**Looking through crystals that contain fluorine for a given Grüneisen parameter**

Which of these 11 crystals that contain fluorine has a Grüneisen parameter of 1.407, within 0.050? I answered this with PET-OMAD-S calculations in UPET, one candidate after another.

For reference, here is the bulk modulus of every candidate from earlier calculations.

| candidate | bulk modulus (GPa) |
|---|---|
| KHF2 (I4/mcm) | 27.88 |
| PbClF (P4/nmm) | 54.06 |
| CaF2 (fluorite) | 82.74 |
| BaPb3F8 (Pm-3m) | 75.05 |
| BaSrF4 (P4/mmm) | 64.14 |
| RbK3F4 (Pm-3m) | 32.14 |
| SrCaF4 (P4/mmm) | 78.11 |
| RbMgF3 (cubic perovskite) | 71.71 |
| NaHF2 (R-3m) | 31.21 |
| K2HF (P4/mmm) | 20.66 |
| Na2HF (P4/mmm) | 29.86 |

In earlier results for crystals that contain fluorine, the bulk modulus and the Grüneisen parameter mostly rise together, with a higher bulk modulus usually meaning a larger Grüneisen parameter. This guides my choice. For RbMgF3, the first candidate, I get 1.600. The result is too high. Next is BaSrF4, whose bulk modulus is lower at 64.14 GPa, and it gives 1.813. The result for BaSrF4 moved away from the target, against the rule of thumb, so the bulk modulus is not all that counts. I continue the search. To bring the value down I go to a lower bulk modulus: PbClF at 54.06 GPa gives 2.554. The rule of thumb fails for PbClF: the result moved away from the target. Clearly the bulk modulus is not all that matters. I keep searching. To bring the value down I go to a lower bulk modulus: K2HF at 20.66 GPa gives 1.389. This crystal meets the target within the tolerance, and I stopped after four runs.